Among 13 crystals that contain ruthenium, find one with a bulk modulus of 274.0 GPa (tolerance 6.0 GPa). Calculations: SevenNet-l3i5 in SevenNet, one candidate per run.

Earlier calculations give the formation energy of each candidate:

```
candidate,formation energy (eV/atom)
BaSrRu2O6 (Amm2),-1.6871
V2FeRu (P4/mmm),-0.2461
FeRuSiP (Pm),-0.5882
Ni3RuSi4 (Pm),-0.5420
Fe2NiRu (P2/m),0.0663
Ce4Fe2IrRuSi4 (I-42m),-0.7056
PtRu5 (R32),0.0090
Sc2TaNbRu4 (P4/nmm),-0.5837
Sc2TaNbRu4 (P4/mmm),-0.5815
Co3RuSi3Ge (R3),-0.5070
TiTaRu2 (P4/mmm),-0.5829
Ni3Pd2RuSi3 (Amm2),-0.6290
NiRu11 (Pmm2),0.0416
```

Earlier results for crystals that contain ruthenium show that a higher formation energy mostly goes with a higher bulk modulus, which guides the choice here. First candidate NiRu11, result 296.1 GPa. Above the target. A lower formation energy is tried with V2FeRu (-0.2461 eV/atom), which gives 274.5 GPa. So this one matches 274.0 GPa, and the search ends here.